Here the pressure is varied until the density of C (R-3m) comes to 2.29 g/cm³, allowing 0.01 g/cm³ either way. Each run is an optB88-vdW calculation in SIESTA. Of all the settings one might want, only 0, 1, 2, 3 and 4 GPa can actually be computed.

I started at 0 GPa, which gives 2.25 g/cm³. So far the result is too low, and because pressure raises the density, the search moves to 1 GPa. That run gives 2.27 g/cm³. A linear estimate based on the last two runs suggests 2.0 GPa. The closest setting is 2 GPa, and the calculation there gives 2.30 g/cm³. That is within tolerance of the target, so the search stops here.